Dependence of the Fermi velocity of ReW3 (P2/m) on biaxial strain in the (001) plane

For ReW3 (P2/m), the aim is a Fermi velocity of 6.278 ×10⁵ m/s within 0.010 ×10⁵ m/s, reached by varying the biaxial strain in the (001) plane. The runs use PBE in PySCF 2.15.1. Before these calculations, the structures had been relaxed using PBEsol. Runs can be carried out at -1, 0, +1 and +2 %, and at no other setting.

The first run, at 0 %, gives 6.199 ×10⁵ m/s.

This value is too low, and a single run does not show which direction to take, so a second run is made at +2 %. It gives 6.036 ×10⁵ m/s.

A linear estimate from the last two results places the target near -1.0 %. The closest setting available, -1 %, yields 6.285 ×10⁵ m/s.

This satisfies the tolerance, which concludes the search.